Calculations with PET-OMAD-S in UPET were run on one candidate at a time to find which of 12 crystals that contain germanium had a heat capacity at 300 K of 22.4 J/(K·mol of atoms), within 0.2 J/(K·mol of atoms). Values of mean nearest-neighbour distance for each candidate, taken from earlier calculations, were as follows.

| candidate | structure | mean nearest-neighbour distance (Å) |
|---|---|---|
| SrGe2 | CdI2 type | 2.7529 |
| Ni3Ge | Cu3Au type | 2.4911 |
| LiAlGe | half-Heusler | 2.5790 |
| LiGaGe | half-Heusler | 2.5714 |
| Sr3Ga3Si2GeH3 | R3 | 2.1038 |
| HfGeS | P4/nmm | 2.6245 |
| SiGe3 | P-4m2 | 2.4159 |
| SiGe5 | I-4m2 | 2.4281 |
| ZnGeP2 | I-42d | 2.3361 |
| Ni2SiGe3 | Pn-3m | 2.4242 |
| Si3GeO8 | Immm | 1.7792 |
| MoGe2 | I4/mmm | 2.6657 |

For crystals that contain germanium, earlier results indicated that heat capacity at 300 K mostly rose with mean nearest-neighbour distance, with a larger mean nearest-neighbour distance giving a higher heat capacity at 300 K. Candidates were chosen accordingly.

SrGe2 was calculated first and gave 24.3 J/(K·mol of atoms).

The value was too high. The search moved to a smaller mean nearest-neighbour distance with LiAlGe (2.5790 Å), which gave 22.3 J/(K·mol of atoms).

Its result lay close enough to the target of 22.4 J/(K·mol of atoms), so this was the crystal that was looked for.